### Selecting from crystals that contain lanthanum by bulk modulus

We seek, among 9 crystals that contain lanthanum, a crystal with a bulk modulus of 126.91 GPa. A deviation of 3.00 GPa is accepted. Each candidate is calculated separately with SevenNet-0, using SevenNet.

The table below gives the formation energy of each candidate, taken from earlier calculations.

| candidate | structure | formation energy (eV/atom) |
|---|---|---|
| SrLaTiAlO6 | F-43m | -3.246 |
| LaZnGa | P-6m2 | -0.558 |
| LaTiSeO2 | P4/mmm | -2.357 |
| LaGdAs2O8 | I-4m2 | -2.391 |
| KLaZr2O6 | Pmm2 | -3.175 |
| LaGa2Ag3O6 | C2/m | -1.503 |
| La2Cu2PbO6 | I4/mmm | -1.945 |
| LaNiHgSi | Cmmm | -0.512 |
| La2ScAlO6 | C2/m | -3.442 |

We draw on earlier results for crystals that contain lanthanum. In these, a higher formation energy usually comes with a lower bulk modulus. The search is guided accordingly.

The starting candidate is LaGdAs2O8. The value obtained is 111.85 GPa.

The value is too low. A lower formation energy is called for, so KLaZr2O6 comes next (-3.175 eV/atom). The result is 126.76 GPa.

With this result the target is met. The search ends here.